Data on ErZnPb (half-Heusler): biaxial strain in the (001) plane and the resulting volume per atom

The aim is to find the biaxial strain in the (001) plane at which the volume per atom of ErZnPb (half-Heusler) reaches 23.486 Å³, to within 0.100 Å³. The volume per atom is calculated with PBEsol in VASP. Calculations are available only at the following settings: -3, -1.5, 0, +1.5 and +3 %.

The first run, at 0 %, gives 24.499 Å³.

The next run uses -3 % and gives 23.525 Å³. This choice follows from the value so far being too high, since stretching a crystal usually gives it more volume. This is within the tolerance, and the search ends after two runs.